Search for a target band gap among crystals that contain oxygen

Among 11 crystals that contain oxygen, we searched for one with a band gap of 2.4 eV to within 0.2 eV. Each candidate was calculated in turn with PBEsol as implemented in the unnamed plane-wave code.

The table below lists the shortest interatomic distance of each candidate, taken from earlier calculations.

| candidate | structure | shortest distance (Å) |
|---|---|---|
| BaPbO3 | Imma | 2.18 |
| TiO | C2/m | 1.97 |
| WOF4 | I4 | 1.73 |
| NaOH | P2_1/m | 0.97 |
| Sr3Zr2O7 | I4/mmm | 2.06 |
| LiNbO2 | P6_3/mmc | 2.10 |
| ZrSnO3 | cubic perovskite | 2.06 |
| SiO2 | P4_12_12 | 1.62 |
| SrNbO3 | cubic perovskite | 2.01 |
| LaCuSeO | P4/nmm | 2.36 |
| Sr2CrOsO6 | R-3 | 1.93 |

For crystals that contain oxygen, earlier results indicate that the band gap is mostly smaller where the shortest interatomic distance is larger. The choice of candidates follows this trend.

1. TiO was calculated first and gave a band gap of 0.0 eV.
2. The last result fell short of the target. We therefore moved to a smaller shortest interatomic distance and calculated WOF4 (1.73 Å), obtaining 4.7 eV.
3. The last two results define a straight line that reaches the target at a shortest interatomic distance of about 1.85 Å. The nearest remaining candidate, Sr2CrOsO6 with 1.93 Å, gave 0.2 eV.

After three runs, no candidate met the search criterion. The values obtained, together with the selection rule, place the shortest interatomic distance of the sought crystal between 1.73 Å and 1.93 Å. No remaining untested crystal has a shortest interatomic distance in that range. The nearest value, 0.2 eV, was obtained for Sr2CrOsO6.